The following question is considered: which of 9 crystals of space group C2/m has a band gap of 3.013 eV, within 0.070 eV? The band gap is obtained with r2SCAN+D4 in VASP, one candidate after another. The table below lists the formation energy of the candidates, as obtained in earlier calculations.

| candidate | formation energy (eV/atom) |
|---|---|
| BiS2 | −0.43 |
| Ga2Se5 | −0.46 |
| Zn3Bi2S2Cl8 | −1.09 |
| Hg3Bi2S2Cl8 | −0.92 |
| Mg3Bi2S2Cl8 | −1.41 |
| Cd3Bi2S2Cl8 | −1.09 |
| Ga2Se2S3 | −0.48 |
| Bi2Sb2Te3Se3 | −0.28 |
| AlSe | −0.76 |

Among crystals of space group C2/m, earlier results indicate that the band gap is mostly smaller where the formation energy is higher. The candidates are selected with this in mind. For the first candidate, Ga2Se2S3, the calculation gives 1.353 eV. Since the value falls short of the target, a candidate with a lower formation energy is chosen, namely Zn3Bi2S2Cl8 (−1.09 eV/atom). The calculation yields 3.038 eV. Since this value lies within the tolerance, the crystal is identified as the one that was sought, two runs having been made in all.